Among 13 crystals that contain niobium, the search looks for one with a maximum zone-centre phonon frequency without LO shift of 516 cm⁻¹, within 20 cm⁻¹. Each candidate is calculated separately with r2SCAN in VASP.

Earlier calculations provide the mean nearest-neighbour distance for the candidates as follows.

```
candidate   structure  mean nearest-neighbour distance (Å)
NbAl3            Cmmm                                 2.73
KNbO3             R3m                                 2.07
TaNbBi2          Imm2                                 2.87
NbCo2Ir        P4/mmm                                 2.63
HfNbC2         P4/mmm                                 2.28
NbGaO4           P2/c                                 1.92
NbInO4          I-4m2                                 2.01
NbAlO4          I-4m2                                 1.92
NbPbAsO6         P312                                 1.94
NbInO4           P2/c                                 1.96
HfNbCN         P4/mmm                                 2.23
TaNb3As2N2       Pmm2                                 2.40
ScNbC2         P4/mmm                                 2.25
```

In crystals that contain niobium, the maximum zone-centre phonon frequency without LO shift is mostly lower when the mean nearest-neighbour distance is larger, as earlier results show. The search uses this trend to pick candidates.

The first run, for NbInO4 (I-4m2), yields a maximum zone-centre phonon frequency without LO shift of 663 cm⁻¹. With the value too high, ScNbC2 follows, with a larger mean nearest-neighbour distance of 2.25 Å. It yields 623 cm⁻¹. The result lies above the target. Next is TaNb3As2N2, whose mean nearest-neighbour distance of 2.40 Å is larger, and the calculation gives 511 cm⁻¹. That is within the tolerance, which ends the search with this crystal.